### Search over pressure for a chosen lattice parameter c of GaIn5Sb6 (P3m1)

At which pressure does the lattice parameter c of GaIn5Sb6 (P3m1) come to 21.50 Å, within 0.04 Å? Calculations with PET-OMAD-S+D3(BJ) in UPET answer this. The data set covers 0, 2, 4, 6 and 8 GPa and no intermediate settings.

The first run, at 0 GPa, gives 22.28 Å. It is known that pressure usually shortens the lattice parameters. With the current value too high, the next setting is 4 GPa, and it gives 21.82 Å. Following a straight line through the last two points, the target should be reached near 6.8 GPa. At 6 GPa, the closest available setting, the result is 21.63 Å. Drawing a straight line through the last two results puts the target near 7.4 GPa. The closest setting on offer, 8 GPa, gives 21.49 Å. This is within the tolerance, so the search ends here.